## MnFeCo3Pd3 (P2/m): maximum atomic spin moment controlled by biaxial strain in the (010) plane

Target: a maximum atomic spin moment of 3.40 μB ± 0.01 μB for MnFeCo3Pd3 (P2/m). Setting varied: biaxial strain in the (010) plane. Method: PBEsol, run in VASP. The accessible settings are limited to 0, +1.5, +3 and +4.5 %.

A first run at 0 % yields 3.38 μB.

Since the first run sat at one end of the range and came out too low, only the settings on the opposite side are left. +1.5 % is next and gives 3.40 μB.

This lies within the tolerance of the target, so no further run is needed. Total: two runs.